Finding a crystal of a chosen defect formation energy among zirconium vacancies

Among 9 zirconium vacancies, one with a defect formation energy of 2.483 eV, within 0.500 eV, is to be found. Candidates are calculated one at a time with PBEsol in VASP. The candidates and their outward shift of the neighbours, taken from earlier calculations:

| candidate | crystal structure | defect | mean outward shift of neighbours (Å) |
|---|---|---|---|
| ZrMoN2 | P-6m2 | Zr vacancy, cell of 35 atoms | 0.063 |
| ZrB2 | P6/mmm | Zr vacancy, cell of 23 atoms | -0.004 |
| Zr3HfO8 | P-4m2 | Zr vacancy (site 1 of 2), cell of 47 atoms | 0.076 |
| ZrSiC2 | P3m1 | Zr vacancy (site 1 of 3), cell of 35 atoms | -0.154 |
| Zr3HfC4 | P4/mmm | Zr vacancy (site 2 of 2), cell of 31 atoms | 0.089 |
| Zr2HfTiO8 | Pm | Zr vacancy (site 1 of 2), cell of 23 atoms | 0.227 |
| Zr2TaC3 | P-3m1 | Zr vacancy, cell of 23 atoms | 0.068 |
| ZrNbCN | P3m1 | Zr vacancy, cell of 35 atoms | 0.062 |
| ZrP2 | Pnma | Zr vacancy, cell of 23 atoms | -0.047 |

The choice was guided by earlier results for zirconium vacancies: where the outward shift of the neighbours is larger, the defect formation energy is mostly higher as well. The first candidate is the Zr vacancy in ZrMoN2, with a defect formation energy of 1.623 eV. Since the last value falls short of the target, a candidate with a larger outward shift of the neighbours is chosen. The Zr vacancy in Zr3HfC4 (0.089 Å) gives 9.467 eV. Above target, so the next candidate has a smaller outward shift of the neighbours: the Zr vacancy in Zr2TaC3 at 0.068 Å, giving 8.134 eV. Result of the search: no match. The outward shift of the neighbours of the wanted crystal is bounded by the results so far and by the search rule to the range from 0.063 Å to 0.068 Å. The untried candidates include no crystal in this range. The closest value, 1.623 eV, was obtained for the Zr vacancy in ZrMoN2.